We look for the biaxial strain in its plane at which GaSbTeSe2 (single layer) has a mean nearest-neighbour distance of 2.8027 Å, within 0.0020 Å, using PBE calculations in GPAW. Calculations are available only at the following settings: 0, +1.5, +3 and +4.5 %.

We start at 0 % and obtain 2.7536 Å. So far the result is too low. It is known that stretching a crystal usually moves its atoms apart. The search therefore continues with +3 % and obtains 2.7868 Å. The last two runs, joined by a straight line, point to about +4.4 %. The run at +4.5 %, the nearest setting, gives 2.8034 Å. That falls within the tolerance, which ends the search. It took three runs in total.